Degree of spin polarisation near the Fermi level among crystals that contain carbon

Task: pick out, from 9 crystals that contain carbon, one with a degree of spin polarisation near the Fermi level of 22 % (within 1 %). The degree of spin polarisation near the Fermi level comes from PBEsol runs in SIESTA 5.4.2, one crystal per run.

The known values of mean atomic mass for the candidates are as follows.

\begin{tabular}{lr}
\hline
candidate & mean atomic mass (u) \\
\hline
Mn3In2Re3C2 (P4mm) & 98 \\
VCrCN (P4/mmm) & 32 \\
Mn6ZnGaC2 (P4/mmm) & 49 \\
TiCrCN (R3m) & 31 \\
CrWCN (I-4m2) & 65 \\
Cr3CN2 (Immm) & 33 \\
NbCr4C5 (R-3m) & 36 \\
Mn3AlC (Pm-3m) & 41 \\
FeCO3 (R-3c) & 23 \\
\hline
\end{tabular}

Earlier results for crystals that contain carbon show a pattern. Those with a higher mean atomic mass mostly have a lower degree of spin polarisation near the Fermi level. This guides our choice. Start with TiCrCN. The calculated degree of spin polarisation near the Fermi level is 43 %. The result is above the target. We move to Mn3AlC, with a higher mean atomic mass of 41 u. Its result is 39 %. This is above the target. Next comes Mn6ZnGaC2, whose mean atomic mass is higher: 49 u. It gives 42 %. This goes the wrong way. Mn6ZnGaC2 breaks the rule of thumb, which shows that the mean atomic mass alone does not decide. The search continues. A higher mean atomic mass should bring the value down. So we try CrWCN, at 65 u. The result is 22 %. This is the crystal we were looking for.